**Notes on strain along [11-20] under uniaxial stress and the target transverse strain of WMo3S8 (P-6m2)**

Question: at which strain along [11-20] under uniaxial stress does the transverse strain of WMo3S8 (P-6m2) reach 0.12 %, within 0.03 %? Calculations with PBE+D3(BJ) in GPAW are used to find out. Runs can be done only at -1.5, -0.75, +0.75 and +1.5 %.

First run at +1.5 %: −0.27 %. A crystal that is stretched in one direction usually shrinks across it. With the value too low, that points to +0.75 % as the next setting. Result: −0.14 %.

Straight-line estimate: −0.75 %. The run at −0.75 %, nearest to it, yields 0.13 %. That is within the tolerance of the target, so the search stops here.